Locating a crystal with a chosen band gap among crystals of space group R-3m

Using PW91 in VASP, we went through 8 crystals of space group R-3m one candidate at a time, looking for one with a band gap of 0.367 eV, within 0.070 eV. We start from the mean atomic mass, known in advance for all candidates:

```
candidate,mean atomic mass (u)
TaNbC2,74
InCuO2,53
SiGe,50
IrMo,144
NiPd,83
LiAlO2,16
LaPd2Si,95
InAlN2,42
```

Earlier work on crystals of space group R-3m shows that their mean atomic mass and band gap mostly move in opposite directions: a higher mean atomic mass tends to mean a smaller band gap. This informs our choice. We begin with InCuO2, whose band gap comes out at 0.268 eV. This is too low, so we turn to a crystal with a lower mean atomic mass: SiGe, whose mean atomic mass is 50 u. It gives 0.372 eV. That result lies within the tolerance, which makes this crystal the one sought. The search took two runs in total.